The task is to find the strain along [100] under uniaxial stress at which the transverse strain of HfTiV2O8 (Cmm2) reaches 0.24 %, within 0.04 %. MACE-MPA-0 calculations in MACE provide the answer. We can run calculations only at -2.4, -1.2, +1.2 and +2.4 %.

The first run, at +2.4 %, gives -0.29 %.

The current result is too low, and a crystal that is stretched in one direction usually shrinks across it. The search therefore tries -1.2 % next and obtains 0.23 %.

This is close enough to 0.24 % to meet the tolerance, so no further runs follow.